Calculations with PBE (CP2K 2026.2) were run on one candidate after the other to find which of 13 crystals of space group Cmmm has a formation energy of -0.5209 eV/atom, with a tolerance of 0.1000 eV/atom.

Below, the candidates are listed together with their mean atomic mass, which is known beforehand.

| candidate | mean atomic mass (u) |
|---|---|
| GeSnTe4 | 117 |
| WMo | 140 |
| ZrTi2NbN4 | 42 |
| Ag3Au | 130 |
| PtRuO4 | 60 |
| W2SeS6O3 | 57 |
| La2Al3BiO9 | 47 |
| NbBrN | 62 |
| Ba3HfSn2O9 | 65 |
| TiTa2NbRu4 | 113 |
| Ir2RuWO8 | 66 |
| TiTa3 | 148 |
| HfTiCu2Ge2 | 83 |

Earlier results for crystals of space group Cmmm show that those with a higher mean atomic mass mostly have a higher formation energy. This trend guided the choice of candidates. The search opens with Ag3Au, whose formation energy comes out at -0.0408 eV/atom. The value lies above the target. The search therefore moves to TiTa2NbRu4, whose mean atomic mass of 113 u is lower, and obtains -0.4014 eV/atom. Too high. A crystal with a lower mean atomic mass is chosen, HfTiCu2Ge2 (83 u), and gives -0.4624 eV/atom. This matches -0.5209 eV/atom within the tolerance, and the search ends with this crystal.